Goal: find, among 13 crystals of space group R3, a crystal whose elastic constant C33 is within 8 GPa of 75 GPa. The elastic constant C33 of each candidate is calculated separately with MACE-MPA-0 in MACE 0.3.16. Earlier calculations already provide the volume per atom for each candidate. These values are:

| candidate | volume per atom (Å³) |
|---|---|
| SnSbPS6 | 22.222 |
| Mn2CoSnO6 | 11.057 |
| Ni3PtGe4 | 13.892 |
| Fe3MoGe4 | 13.561 |
| Na2Li2Ta3NbO12 | 11.767 |
| MgHgSi2S6 | 19.299 |
| Mn3MoGe4 | 14.197 |
| Ni2CuTeO6 | 10.822 |
| SrAl2SnO6 | 11.130 |
| Li2BiAsO6 | 11.426 |
| Al3InO6 | 9.701 |
| TiCd2SnO6 | 12.912 |
| HfNiBi2O6 | 13.610 |

For crystals of space group R3, earlier results indicate that the elastic constant C33 is mostly lower where the volume per atom is larger. The choice of candidates follows this trend.

For HfNiBi2O6, the first candidate, the elastic constant C33 comes out at 149 GPa.

The result exceeds the target. Moving to a larger volume per atom, we take MgHgSi2S6 (19.299 Å³), which gives 78 GPa.

This is the crystal the search was looking for.